Question: at which pressure does the minimum direct gap of Na3TaNb2O9 (P-3m1) reach 2.08 eV, within 0.01 eV? We answer this with PBE calculations in VASP. Only the settings 0, 5, 10 and 15 GPa are available for runs.

Starting point: 0 GPa. This gives 2.01 eV. The opening run used one end of the settings. Its value is below what we want. Only the settings on one side can help now. With 10 GPa, the result is 2.14 eV. From a linear estimate, the target lies at about 5.4 GPa. We pick 5 GPa, the nearest available setting, and get 2.08 eV. The result falls within the tolerance. The search is done, with three runs in total.

The table below lists every run described above, in the order it was made.

```
pressure (GPa)  minimum direct gap (eV)
0                                  2.01
10                                 2.14
5                                  2.08
```